### Searching films with (11-20) faces for a target electron affinity

This search goes through 12 films with (11-20) faces looking for an electron affinity of 2.006 eV within 0.080 eV. The electron affinity of each candidate comes from a separate LDA calculation in VASP 6.6.1. Before these calculations, the crystal structures had been relaxed with r2SCAN. Here is the band gap for each candidate, as found in earlier calculations.

| candidate | crystal structure | film | band gap (eV) |
|---|---|---|---|
| Si2Ge(11-20) | P3m1 | 7.8 Å, H-capped | 1.1 |
| Al3BiSbAs(11-20) | P3m1 | 4.3 Å | 1.5 |
| InAgSe2(11-20) | P3m1 | 8.6 Å | 0.7 |
| AlGa2Sb2As(11-20) | P3m1 | 8.5 Å | 0.7 |
| Li2S(11-20) | P6_3/mmc | 3.9 Å | 2.9 |
| Mg4Se3S(11-20) | P-6m2 | 11.1 Å | 2.0 |
| GaAlAs2(11-20) | P3m1 | 16.0 Å | 1.1 |
| Na2PdC2(11-20) | P-3m1 | 4.5 Å | 1.3 |
| Ga2SbAs(11-20) | P3m1 | 8.3 Å | 1.0 |
| GaInAs2(11-20) | R3m | 4.2 Å | 1.5 |
| In2AsP(11-20) | R3m | 8.5 Å | 0.9 |
| Ga2PN(11-20) | R3m | 3.5 Å | 2.3 |

Among films with (11-20) faces, a larger band gap has mostly gone with a smaller electron affinity in earlier results, and the search uses this to choose candidates. To begin, we calculate InAgSe2(11-20) and obtain 5.018 eV. Above target. Going to a larger band gap, we calculate Li2S(11-20) (2.9 eV) and get 1.964 eV. That matches 2.006 eV within the tolerance, so this crystal is the one, found after two runs.